Using VASP 6.6.1 with rev-vdW-DF2, we calculate the mean nearest-neighbour distance of 13 crystals of space group Cm, one at a time, until one reaches 2.4621 Å within 0.0200 Å.

The candidates and their known mean atomic mass are as follows.

| candidate | mean atomic mass (u) |
|---|---|
| W2MoSnTe4Se4 | 117.39 |
| GaIn3Te2SeS | 97.55 |
| In4Te2SeS | 103.19 |
| In6Se5S | 92.99 |
| Hg4Se3S | 133.92 |
| Ge3Pb5O8 | 86.37 |
| ZnPbSe2 | 107.63 |
| Ti2W2Te7S | 115.72 |
| BiSb3Se6 | 104.81 |
| W4Te7Se | 142.29 |
| PtSnSe2S2 | 89.31 |
| Mo4TeSe7 | 88.68 |
| Bi6Te3SeS5 | 125.06 |

For crystals of space group Cm, earlier results suggest that the mean nearest-neighbour distance is mostly larger where the mean atomic mass is higher, and the search follows this trend.

The first result, for Bi6Te3SeS5, is 2.8657 Å. To bring the value down, the search moves to a lower mean atomic mass and takes Mo4TeSe7 (88.68 u), which gives 2.5552 Å. The value is above the target. The next candidate should have a lower mean atomic mass. Ge3Pb5O8 has 86.37 u, and it gives 2.1087 Å. The search ends without a hit. Going by the results so far and the rule we followed, the mean atomic mass of the wanted crystal should lie between 86.37 u and 88.68 u. None of the untried candidates meets this. For reference, the nearest result was 2.5552 Å, for Mo4TeSe7.